**Si9Ge5 (Cm): mean nearest-neighbour distance as controlled by shear strain between [001] and [010]**

The question addressed here is what shear strain between [001] and [010] gives Si9Ge5 (Cm) a mean nearest-neighbour distance of 2.3869 Å, to within 0.0006 Å. Each step is a calculation with PBE, carried out in GPAW. The available settings are limited to 0, +1.2, +2.4 and +3.6 %.

Starting at +3.6 %, the value obtained is 2.3828 Å.

An undershoot at the very first run, which used the outermost setting, leaves a single direction open. Moving one step in that direction, to +2.4 %, gives 2.3871 Å.

This is within the tolerance of the target, so the search ends here.

By interpolation, the value of exactly 2.3869 Å corresponds to roughly +2.46 %.